Tuning the uniaxial stress of Co3NiCu2 (Cm) by strain along [010] under uniaxial stress

Which strain along [010] under uniaxial stress gives Co3NiCu2 (Cm) a uniaxial stress of −1.86 GPa, within 0.40 GPa? Runs with EAM in LAMMPS are used to find it. Runs are available only at -2, -1, +1 and +2 %.

The search starts at −2 %. The result is −4.26 GPa.

The last result was too low. The next setting was chosen on the side indicated by a known effect. That effect is that more stretching needs more tensile stress. With +1 %, the value is 1.64 GPa.

From a straight line through the last two runs, the target lies at about −0.8 %. At −1 %, the nearest setting, the result is −1.96 GPa.

This is within the tolerance of the target, so the search stops.

The following table gives every run from the text above. The rows follow the order of the runs.

```
strain (%),uniaxial stress (GPa)
-2,-4.26
1,1.64
-1,-1.96
```